Matching a required band gap within a set of crystals of space group Pnma

The objective was a band gap of 8.04 eV, within 0.20 eV, from one of 12 crystals of space group Pnma. Candidates were calculated one after another in GPAW with HSE06@PBE. The structures were not relaxed in these runs. They had been relaxed earlier with PBE. The mean atomic mass was known for each candidate in advance:

| candidate | mean atomic mass (u) |
|---|---|
| PbCO3 | 53.4 |
| BeAl2O4 | 18.1 |
| SrCaSn | 82.1 |
| CdSnO3 | 55.8 |
| NaSbO3 | 38.5 |
| CaSO3 | 24.0 |
| SrHfO3 | 62.8 |
| SrBr2 | 82.5 |
| TlAgTe | 146.6 |
| Li3AsO4 | 20.0 |
| SrCaGe | 66.8 |
| SrCaSi | 51.9 |

The candidates were ordered using a trend found in earlier results for crystals of space group Pnma: those with a higher mean atomic mass mostly had a smaller band gap.

TlAgTe was calculated first. Its band gap came out at 1.13 eV.

Too low. The next candidate, PbCO3, had a lower mean atomic mass (53.4 u) and gave 4.85 eV.

The value was below the target. BeAl2O4 followed, with a lower mean atomic mass of 18.1 u, and yielded 7.94 eV.

BeAl2O4 gave 7.94 eV and met the target. The search was closed after three runs.